Which biaxial strain in the (001) plane gives TiSi (Cmmm) the wanted volume per atom

Here is how I found the biaxial strain in the (001) plane at which TiSi (Cmmm) has a volume per atom of 13.83 Å³, to within 0.04 Å³. All runs were done with PET-OMAD-S in UPET. Bear in mind that the calculations can be set up at -1.5, 0, +1.5 and +3 % and at no other settings.

I started at 0 % and got 14.09 Å³. The value so far was too high, and since stretching a crystal usually gives it more volume, the next setting had to lie on the side that corrects this. I chose -1.5 %, which gave 13.82 Å³. Since this lies within the tolerance, the search was complete after two runs. Interpolating between the runs, exactly 13.83 Å³ would be reached at about -1.44 %.